Selection from crystals that contain cobalt on the basis of volume per atom

This memo sets out a search among 12 crystals that contain cobalt for a volume per atom of 11.14 Å³ within 0.20 Å³, calculating one candidate at a time with SevenNet-0 in SevenNet. For guidance, the mean atomic mass of each candidate, already known, is tabulated below.

```json
[
  {"candidate": "MnCoNi6", "structure": "P4/mmm", "mean atomic mass (u)": 58},
  {"candidate": "Co2Ge", "structure": "Pnma", "mean atomic mass (u)": 63},
  {"candidate": "Co6PdPt", "structure": "P4/mmm", "mean atomic mass (u)": 82},
  {"candidate": "Co3Pd2", "structure": "C2/m", "mean atomic mass (u)": 78},
  {"candidate": "NbAlCoIr", "structure": "P4mm", "mean atomic mass (u)": 93},
  {"candidate": "ScTaCo2", "structure": "P4/mmm", "mean atomic mass (u)": 86},
  {"candidate": "CoPtSiGe", "structure": "Pmn2_1", "mean atomic mass (u)": 89},
  {"candidate": "Hf2Co", "structure": "antifluorite", "mean atomic mass (u)": 139},
  {"candidate": "MnFeCo2Ni4", "structure": "Pmm2", "mean atomic mass (u)": 58},
  {"candidate": "Al2CoPt", "structure": "Heusler", "mean atomic mass (u)": 77},
  {"candidate": "Fe3Co4Pd4Pt", "structure": "Pmm2", "mean atomic mass (u)": 85},
  {"candidate": "Li3ZnCo2O6", "structure": "C2/m", "mean atomic mass (u)": 25}
]
```

In crystals that contain cobalt, earlier calculations show the volume per atom tending to be larger when the mean atomic mass is higher. Candidates are chosen with this in mind. Starting with Co6PdPt, the volume per atom comes out at 12.11 Å³. Being too high, this points towards a lower mean atomic mass. The candidate Co3Pd2, with a mean atomic mass of 78 u, gives 13.00 Å³. The result for Co3Pd2 does not follow the trend with mean atomic mass, so the mean atomic mass is clearly not all that counts. Since the value is too high, the search moves to a lower mean atomic mass and takes MnCoNi6 (58 u), which yields 11.03 Å³. That identifies the crystal sought. The search is complete after three runs.